The search runs over 12 crystals of space group P4_2/mnm. The target maximum zone-centre phonon frequency without LO shift is 340.42 cm⁻¹, within 20.00 cm⁻¹. One candidate at a time gets an r2SCAN calculation in the unnamed plane-wave code.

The table below lists the volume per atom for each candidate. These values come from earlier calculations.

```
candidate  volume per atom (Å³)
NbO2                     11.774
ZrO2                     12.863
TiS2                     19.626
ZnO                      12.344
Ga3Ru                    17.548
CdF2                     15.259
ZnF2                     11.529
In2MoO6                  12.298
HfO2                     12.564
WO2                      10.996
TiO2                     10.401
GaN                      11.895
```

Earlier results give us a hint for crystals of space group P4_2/mnm. Those with a larger volume per atom mostly have a lower maximum zone-centre phonon frequency without LO shift. We let this guide the choice. The search begins with ZrO2. Its maximum zone-centre phonon frequency without LO shift is 777.55 cm⁻¹. That is too high. So we want a crystal whose volume per atom is larger. We take Ga3Ru, with a volume per atom of 17.548 Å³. It gives 315.28 cm⁻¹. Too low. We move to CdF2, whose volume per atom is smaller at 15.259 Å³. That gives 463.49 cm⁻¹. Here is where the search ends. The results so far, together with the rule we searched by, put the wanted crystal at a volume per atom between 15.259 Å³ and 17.548 Å³. None of the untried candidates falls in that window. The closest we got was Ga3Ru, at 315.28 cm⁻¹. That took three runs in total.